## Tuning the mean nearest-neighbour distance of V2GaC (P6_3/mmc) by biaxial strain in the (0001) plane

Target: mean nearest-neighbour distance of V2GaC (P6_3/mmc) equal to 2.174 Å, tolerance 0.001 Å. Variable: biaxial strain in the (0001) plane. Method: PBEsol. Program: the unnamed code. Runs are available only at the following settings: -1, 0, +1 and +2 %.

The first run is made at 0 % and gives 2.168 Å.

As stretching a crystal usually moves its atoms apart, a value that is too low indicates on which side to continue. The next run uses +2 % and yields 2.181 Å.

A straight line through the last two runs reaches the target at about +0.9 %. The nearest available setting is +1 %, which gives 2.174 Å.

This value lies within the tolerance around the target of 2.174 Å, so the search stops here.